### A target work function among films with (100) faces

We're looking through 10 films with (100) faces for a work function of 3.707 eV, with a tolerance of 0.040 eV. The work function of each candidate is calculated with PBEsol in SIESTA as we go.

From earlier calculations we already know the mean nearest-neighbour distance of each candidate:

<table>
<tr><th>candidate</th><th>crystal structure</th><th>film</th><th>mean nearest-neighbour distance (Å)</th></tr>
<tr><td>ZrTiSi2(100)</td><td>Pmn2_1</td><td>5.6 Å</td><td>2.494</td></tr>
<tr><td>TiGaSb(100)</td><td>Fdd2</td><td>3.9 Å</td><td>2.625</td></tr>
<tr><td>TiNbO4(100)</td><td>Cmmm</td><td>9.9 Å</td><td>1.922</td></tr>
<tr><td>Ta2Al3Cu3(100)</td><td>–</td><td>8 Å, Cu at the surface</td><td>2.592</td></tr>
<tr><td>CaNi2Si2(100)</td><td>I4/mmm</td><td>7.9 Å</td><td>2.382</td></tr>
<tr><td>CaIn(100)</td><td>I4/mmm</td><td>3.6 Å</td><td>3.073</td></tr>
<tr><td>NiGe(100)</td><td>Pnma</td><td>10.6 Å</td><td>2.358</td></tr>
<tr><td>CrP(100)</td><td>–</td><td>8 Å, P at the surface</td><td>2.287</td></tr>
<tr><td>AuSn2Pb2(100)</td><td>Aea2</td><td>10.4 Å</td><td>2.846</td></tr>
<tr><td>NiCu2Ag(100)</td><td>I-4m2</td><td>3.7 Å</td><td>2.461</td></tr>
</table>

So for films with (100) faces, earlier results say the mean nearest-neighbour distance and the work function mostly move in opposite directions. A larger mean nearest-neighbour distance tends to mean a smaller work function, and we pick on that basis. We start with Ta2Al3Cu3(100), whose work function comes out as 4.055 eV. The value is too high. A crystal with a larger mean nearest-neighbour distance is taken next, AuSn2Pb2(100) (2.846 Å), and gives 3.946 eV. The result exceeds the target, and the search turns to a larger mean nearest-neighbour distance. The choice is CaIn(100), at 3.073 Å, which yields 3.694 eV. Here we have it: this crystal is the one we wanted.